Our goal here is a density of 6.215 g/cm³ for NaLaW2O8 (I-4), within 0.005 g/cm³. We vary the strain along [001] under uniaxial stress and calculate each setting with PET-OMat-S in UPET. Here the calculations cover 0, +1, +2 and +3 % and no other settings.

The first run, at 0 %, gives 6.322 g/cm³. Right now we are too high. Here the physics helps: stretching a crystal usually lowers its density. That points us to +2 %, which gives 6.251 g/cm³. A straight line through the last two runs hits the target at about +3.0 %. The nearest setting we can use is +3 %, and it gives 6.216 g/cm³. We are within the tolerance now, so we can stop. In total it takes three runs.

The table below lists every run from above, in the order we ran them.

| strain (%) | density (g/cm³) |
|---|---|
| 0 | 6.322 |
| 2 | 6.251 |
| 3 | 6.216 |